Among 14 crystals of two elements, we look for a maximum zone-centre phonon frequency without LO shift of 530.43 cm⁻¹ within 8.00 cm⁻¹. Candidates are run one after another, with MEAM in LAMMPS.

The mean atomic mass of each candidate is already known:

```
candidate            mean atomic mass (u)
NiPt3 (Cu3Au type)                  161.0
Fe5Ni (R-3m)                         56.3
NiCu (P4/mmm)                        61.1
MnFe3 (P2/m)                         55.6
Cu4Pd (I4/m)                         72.1
MgAl2 (cubic Laves)                  26.1
Ti3Al (P6_3/mmc)                     42.6
CoNi6 (C2/m)                         58.7
Co2Cu (C2/m)                         60.5
Fe7Ni2 (P-31m)                       56.5
Cu3Pt (Cu3Au type)                   96.4
FeNi (CsCl type)                     57.3
NbC (rock salt)                      52.5
Fe2Ni (I4/mmm)                       56.8
```

Earlier results show a trend for crystals of two elements. A higher mean atomic mass usually comes with a lower maximum zone-centre phonon frequency without LO shift. We choose candidates with this in mind.

1. We calculate NiPt3 first and get 210.72 cm⁻¹.
2. Too low. Next is NbC, whose mean atomic mass is lower, at 52.5 u. The result is 530.20 cm⁻¹.

The result meets the target of 530.43 cm⁻¹, so this is our crystal.